Among 8 crystals that contain indium, one with a band gap of 2.3 eV within 0.1 eV is sought. SCAN calculations in VASP, one candidate at a time.

Each candidate's formation energy is already known from earlier calculations:

| candidate | formation energy (eV/atom) |
|---|---|
| GaInS2 (P4/mmm) | -0.439 |
| AlIn5P6 (P-4m2) | -0.391 |
| GaIn3As3P (Pm) | -0.320 |
| YInN2 (R-3m) | -0.984 |
| ScInN2 (R-3m) | -1.040 |
| In4SbAs3 (P-43m) | -0.272 |
| Ga3InP4 (P-4m2) | -0.406 |
| Sc3InC (Pm-3m) | -0.869 |

Among crystals that contain indium, those with a higher formation energy have mostly had a smaller band gap in earlier results, which guides the search.

First candidate: Ga3InP4, 1.7 eV.

Since the result falls short, the next pick has a lower formation energy: GaInS2 at -0.439 eV/atom, yielding 0.0 eV.

The result for GaInS2 runs against the rule of thumb, showing that more than formation energy matters. The search continues. Since the target is undershot, the next candidate is ScInN2, whose formation energy is lower at -1.040 eV/atom, and it returns 2.3 eV.

Match found after three runs: this crystal meets 2.3 eV within tolerance.